### Finding the biaxial strain in the (010) plane that gives GeSnN2 (Ima2) a chosen minimum direct gap

The question here is at which biaxial strain in the (010) plane the minimum direct gap of GeSnN2 (Ima2) reaches 1.312 eV, within 0.020 eV. We answer it with PBE calculations in GPAW with local orbitals. The list of possible settings is short: -3, -1.5, 0, +1.5 and +3 %. Nothing outside that list can be run.

At 0 %, our first calculation comes out at 1.538 eV. That is too high, and from one run we can't tell which way to go. So we try +3 % as well, which gives 1.679 eV. Since the last step went the wrong way, we try -1.5 % on the opposite side and get 1.454 eV. Putting a straight line through the last two results puts the target at roughly -4.3 %. The closest setting is -3 %, and there we get 1.324 eV. That falls within the tolerance, so we are done.